This section searches 10 crystals of space group Cm for one whose formation energy is −1.4293 eV/atom, within 0.0900 eV/atom. Each candidate is calculated in turn with SevenNet-l3i5 in SevenNet. For every candidate, the mean atomic mass is known in advance. The values are as follows.

```
candidate       mean atomic mass (u)
Mg2TiSiO6                      22.06
Mg2Zn2Cd2S5O                   48.37
Zn2Al3GaO8                     29.24
AlIn4Sb5                      109.51
Y3Sc2InN6                      46.29
ScZr3Hf4Si4Ge4                 89.72
GaAlAs2                        61.64
ZnCd4HgTe3Se3                 111.28
Cd6TeSe2S3                     88.02
Si2Ge3Sn3                      78.77
```

For crystals of space group Cm, earlier results indicate that the mean atomic mass and the formation energy tend to rise together: a higher mean atomic mass mostly means a higher formation energy. The choice of candidates follows this.

1. Starting with Si2Ge3Sn3, the calculation gives 0.0716 eV/atom.
2. This is above the target, and Zn2Al3GaO8 is chosen next for its lower mean atomic mass of 29.24 u. It yields −2.2569 eV/atom.
3. A straight line through the last two results puts the target at a mean atomic mass of about 46.84 u. Of the candidates left, Y3Sc2InN6 comes nearest (46.29 u), and it gives −1.4291 eV/atom.

The target is reached with Y3Sc2InN6, at −1.4291 eV/atom. In total, three runs were made.